I used LDA in PySCF 2.15.1 to find which of 11 crystals that contain fluorine reaches a band gap of 6.9 eV. The tolerance was 0.2 eV, and each run covered one candidate. I took structures that had already been relaxed with r2SCAN. Each candidate's mean atomic mass is already available. I list them below.

| candidate | structure | mean atomic mass (u) |
|---|---|---|
| CaF2 | P-62m | 26.02 |
| LiF | zinc blende | 12.97 |
| Na3TeF | Pm-3m | 43.11 |
| Rb3TeF | Pm-3m | 80.60 |
| LiF | rock salt | 12.97 |
| LiF | wurtzite | 12.97 |
| SrF2 | P-62m | 41.87 |
| Cs3TeF | Pm-3m | 109.07 |
| LiF | CsCl type | 12.97 |
| K3TeF | Pm-3m | 52.78 |
| BaF2 | P-62m | 58.44 |

For crystals that contain fluorine, earlier results link the two properties in opposite directions. Those with a higher mean atomic mass mostly have a smaller band gap. I picked candidates on that basis.

Rb3TeF came first. Its band gap is 1.8 eV. The value is too low. Next came LiF (zinc blende), with a lower mean atomic mass of 12.97 u. That gives 7.6 eV. Joining the last two results with a straight line, the target falls at a mean atomic mass of about 21.13 u. Of the remaining crystals, CaF2 is closest, at 26.02 u. It gives 6.8 eV. The answer is CaF2, at 6.8 eV.